**Strain normal to the plane of MgO (rock salt) and the biaxial strain in the (111) plane required for a given value**

At what biaxial strain in the (111) plane does the strain normal to the plane of MgO (rock salt) reach -0.326 %, within 0.060 %? Calculations with PBEsol in GPAW 26.7.0 are used to answer this. Only the settings -1.6, -0.8, +0.8 and +1.6 % may be used for the runs.

At -1.6 %, the starting point, the result is 0.574 %. The value so far is too high. Since a crystal that is stretched in a plane usually gets thinner across it, the next setting is +0.8 %, which gives -0.288 %. That result lies within the tolerance, and the search is complete.